This section identifies which of 12 crystals that contain oxygen has a band gap of 3.6 eV, within 0.1 eV. The band gap is calculated for one candidate at a time with G0W0@PBE in VASP 6.6.1. The crystal structures were relaxed beforehand with PBEsol. The candidates and their previously known mean atomic mass are as follows.

```
candidate                  mean atomic mass (u)
SrHfO3 (cubic perovskite)                 62.82
TiO2 (P3_121)                             26.62
MgSiO3 (R3c)                              20.08
La2ScAlO6 (P4/mmm)                        44.58
SrTi2PbO6 (Imm2)                          48.65
YAlO3 (cubic perovskite)                  32.78
Sr2AlSbO6 (Fm-3m)                         42.00
BaSrTiSnO6 (Pmm2)                         48.75
ScNbO4 (P-4m2)                            33.64
TiCO4 (F-43m)                             20.65
CuScO2 (R-3m)                             35.12
SiGeN2O (P2_1)                            28.95
```

For crystals that contain oxygen, previous results show a smaller band gap in most cases where the mean atomic mass is higher. This relation directs the search.

The initial calculation, for Sr2AlSbO6, yields 4.3 eV. This is too high, so a crystal with a higher mean atomic mass is taken next: SrTi2PbO6, whose mean atomic mass is 48.65 u. It gives 3.7 eV. With its result inside the tolerance, this crystal is the one sought, and no further candidates are examined.